This search asks which of 12 crystals of space group R3 that contain oxygen has a band gap of 5.71 eV, within 0.10 eV. We calculate the band gap with PBE0 in VASP, one candidate at a time. A prior relaxation with PBE provides the crystal structures for these calculations.

The following table gives the known mean atomic mass for all candidates.

| candidate | mean atomic mass (u) |
|---|---|
| NaLiNbSbO6 | 34 |
| Mg2SiGeO6 | 25 |
| Na3VH6O7 | 14 |
| GaIn2BiO6 | 60 |
| YSc2AlO6 | 30 |
| Sc2AlInO6 | 33 |
| Na3TaH6O7 | 22 |
| AlFeBi2O6 | 60 |
| Li2TaNbO6 | 38 |
| Na3NbH6O7 | 16 |
| LiTiSnSbO6 | 39 |
| KNaNb2O6 | 34 |

For crystals of space group R3 that contain oxygen, earlier results link a higher mean atomic mass to a smaller band gap in most cases, and the choice of the next candidate follows this trend.

First, we calculate KNaNb2O6 and obtain 6.14 eV. That is too high, so the next candidate has a higher mean atomic mass: LiTiSnSbO6, at 39 u. It gives 3.53 eV. Too low, so we choose Li2TaNbO6, whose mean atomic mass is lower at 38 u. Its result is 5.69 eV. This is the crystal the search looks for, so the search stops.